### Finding a target band gap among crystals of space group Pm

The aim is to find, among 10 crystals of space group Pm, one with a band gap of 4.8 eV, to within 0.1 eV. Candidates are calculated one after another with TPSS, using Quantum ESPRESSO 7.5. All structures used here come from an earlier relaxation with r2SCAN. The mean atomic mass of each candidate is already known and is listed below.

| candidate | mean atomic mass (u) |
|---|---|
| TiNb2MoS8 | 48.8 |
| HfTi3Si4 | 54.3 |
| Ni2PtIrSi4 | 77.1 |
| Sr2CaMgC4O12 | 24.0 |
| Ti2V2PdSi3 | 48.5 |
| BaCaZrHfO6 | 54.3 |
| TaNbV2O10 | 38.3 |
| LiAuH2S2 | 45.0 |
| YScBN3 | 31.1 |
| Ni2PtRuSi4 | 65.7 |

The choice is guided by a trend seen earlier for crystals of space group Pm. Those with a higher mean atomic mass mostly show a smaller band gap.

We start with YScBN3. Its band gap comes out as 1.0 eV. Below the target. Next is Sr2CaMgC4O12, with a mean atomic mass of 24.0 u, which is lower. The calculation gives 4.8 eV. This crystal is the one that was looked for, so the search stops here.